The aim is to find the strain along [100] under uniaxial stress at which AlB2PN2 (I-4m2) has a minimum direct gap of 0.85 eV, within 0.02 eV. The runs were made with LDA in VASP 6.6.1. Calculations can be run only at the settings -3.6, -2.4, -1.2 and 0 %, so the answer has to be taken from among these values.

Starting at 0 %, the calculation gives 1.12 eV. The search began at the edge of the available settings, where the result came out too high. This leaves one direction open, and the run with −2.4 % gives 0.85 eV. This meets the target of 0.85 eV within the tolerance, and no further runs are needed.